### Finding the biaxial strain in the (0001) plane that gives Al2O3 (R-3) a chosen density

What biaxial strain in the (0001) plane gives Al2O3 (R-3) a density of 3.768 g/cm³, within 0.007 g/cm³? PBEsol calculations in GPAW provide the answer. The choice is limited to -0.8, 0, +0.8 and +1.6 %, since runs are possible only there.

A first run at 0 % yields 3.724 g/cm³.

So far the result is too low, and stretching a crystal usually lowers its density. The search therefore continues with -0.8 %, giving 3.770 g/cm³.

The search therefore ends, since the result is within the tolerance.

By interpolation, the value 3.768 g/cm³ itself lies at about -0.765 %.